The question: which of 12 crystals that contain sulfur has a transverse speed of sound of 1.828 km/s, within 0.060 km/s? We calculate the transverse speed of sound with MACE-MPA-0 in MACE, one candidate at a time. Each candidate's mean atomic mass is known in advance, and the table lists it.

```json
[
  {"candidate": "Zn6Te2SeS3 (Pmm2)", "mean atomic mass (u)": 68.6},
  {"candidate": "Pb3SeS2 (P-3m1)", "mean atomic mass (u)": 127.4},
  {"candidate": "Cu3SbS4 (P-43m)", "mean atomic mass (u)": 55.1},
  {"candidate": "Cs4MnCoS4 (I222)", "mean atomic mass (u)": 77.4},
  {"candidate": "Ca2SO (Pmma)", "mean atomic mass (u)": 32.1},
  {"candidate": "Mg2CdSe2S (Imm2)", "mean atomic mass (u)": 58.5},
  {"candidate": "HfSn3Se4S4 (R-3m)", "mean atomic mass (u)": 81.6},
  {"candidate": "ZrMoS2 (Pmm2)", "mean atomic mass (u)": 62.8},
  {"candidate": "CsErS4 (P4/nbm)", "mean atomic mass (u)": 71.4},
  {"candidate": "Pb6SeS5 (C2/m)", "mean atomic mass (u)": 123.5},
  {"candidate": "Fe2TeSeS2 (Pm)", "mean atomic mass (u)": 63.7},
  {"candidate": "PdS (P4_2/mmc)", "mean atomic mass (u)": 69.2}
]
```

Among crystals that contain sulfur, a higher mean atomic mass mostly goes with a lower transverse speed of sound, according to earlier results. That helps us pick the next candidate.

The first candidate, PdS, comes out at 1.937 km/s. Above the target, so we choose CsErS4, whose mean atomic mass of 71.4 u is higher, and obtain 2.101 km/s. Contrary to the tendency, the result for CsErS4 moves away from the target. Other factors besides the mean atomic mass matter, and we go on. Since the result is above the target, we pick HfSn3Se4S4, with a higher mean atomic mass of 81.6 u. Result: 1.921 km/s. That is too high, so next we take a crystal with a higher mean atomic mass: Pb6SeS5, whose mean atomic mass is 123.5 u. It gives 1.807 km/s. That matches 1.828 km/s within the tolerance, so this crystal is our answer.